# Looking for the biaxial strain in the (0001) plane that gives In4SeS3 (P-3m1) the wanted effective hole mass

We want the effective hole mass of In4SeS3 (P-3m1) at 0.35 mₑ, within 0.01 mₑ, and need the biaxial strain in the (0001) plane that gets us there. Method: r2SCAN+D3(BJ), program: VASP. The available settings are limited to -1, 0, +1 and +2 %, and the answer must be sought among these.

At 0 % the first run comes out at 0.32 mₑ.

Too low so far. To see which direction helps, a second run at +1 %: 0.29 mₑ.

Drawing a straight line through the last two points puts the target near -1.0 %. So next is -1 %: 0.35 mₑ.

This falls within the tolerance of the target, and the search ends after three runs.